Among 11 crystals of space group Imm2 that contain oxygen, the task is to find a crystal whose minimum direct gap is 2.917 eV to within 0.100 eV. The minimum direct gap is calculated with mBJ, in VASP, candidate by candidate. Before the calculations, the structures were relaxed using PBEsol. The candidates are listed below with their mean atomic mass, which is already known.

```
candidate,mean atomic mass (u)
Sn2Pb4Sb2O13,72.27
Zn2CdSnO4,53.23
AlBi3O6,74.99
ZrHfTi2O8,41.12
BaSrHf2O6,67.79
ZrTiPb2O6,64.95
Sn2Pb4Bi2O13,80.58
LuScAl2O6,36.99
Mg2Zn3O5,32.47
LaScAl2O6,33.38
HfTiPb2O6,73.68
```

For crystals of space group Imm2 that contain oxygen, earlier data link a higher mean atomic mass to a smaller minimum direct gap in most cases, and this steers the selection.

Candidate one is BaSrHf2O6: 5.460 eV. The last result is too high, so a crystal with a higher mean atomic mass comes next: AlBi3O6, at 74.99 u. It gives 2.365 eV. A linear estimate from the last two results places the target near a mean atomic mass of 73.71 u. The closest remaining candidate is HfTiPb2O6, at 73.68 u, which gives 3.448 eV. Search closed without a match. On the results so far and the rule guiding the search, the wanted crystal should have a mean atomic mass between 73.68 u and 74.99 u, but none of the untried candidates falls within that range. The nearest result was that of HfTiPb2O6, at 3.448 eV.